At which biaxial strain in the (001) plane does the volume per atom of AlB2N3 (I-4m2) reach 7.35 Å³, within 0.02 Å³? This is determined by calculations with PBEsol in Quantum ESPRESSO. No settings other than -1.6, -0.8, 0, +0.8 and +1.6 % were considered in the calculations.

At 0 %, the first run yields 7.28 Å³. The next run used +1.6 %, which gave 7.44 Å³. This setting was chosen on the side indicated by physics, since stretching a crystal usually gives it more volume and the preceding value was too low. A linear estimate through the last two results gives about +0.70 %. The closest available setting, +0.8 %, is used next and yields 7.36 Å³. The target 7.35 Å³ is thereby reached within the tolerance, and no further runs were made.